Selecting crystals that contain selenium by volume per atom

Calculations with MACE-MPA-0 in MACE 0.3.16, done one candidate at a time, are used to find which of 15 crystals that contain selenium has a volume per atom of 29.74 Å³ within 0.50 Å³. For every candidate the mean atomic mass is already available:

| candidate | mean atomic mass (u) |
|---|---|
| Zr2SiGeSe8 (Pmmm) | 76.24 |
| NbCuSe3 (C2/m) | 78.67 |
| HgPb3Se4 (R-3m) | 142.26 |
| CuAgSnSe3 (Cm) | 87.84 |
| ZrHfTi2Se8 (Pm) | 83.10 |
| SrCaPb2Se6 (I-42m) | 101.59 |
| GeSnSe4 (Imma) | 84.54 |
| Pb5TeSe2S2 (R-3m) | 138.57 |
| CdPb3Te2Se2 (R3m) | 143.39 |
| Na3Li2Ag3Se4 (Cm) | 60.20 |
| Mg4Te3Se (P-4m2) | 69.87 |
| Rb4TiSe4 (P-43m) | 78.40 |
| FeCu2Se3 (P-6m2) | 69.98 |
| ZrCdSeO2 (P4/mmm) | 62.92 |
| ZrSiSe (P4/nmm) | 66.09 |

Earlier results for crystals that contain selenium show that those with a higher mean atomic mass mostly have a larger volume per atom. This guides the choice among the candidates.

The first candidate is ZrSiSe, with a volume per atom of 18.57 Å³. Since the result falls short of the target, Pb5TeSe2S2 follows, its mean atomic mass being higher at 138.57 u. The result is 29.99 Å³. The search ends here, since this crystal meets the target of 29.74 Å³.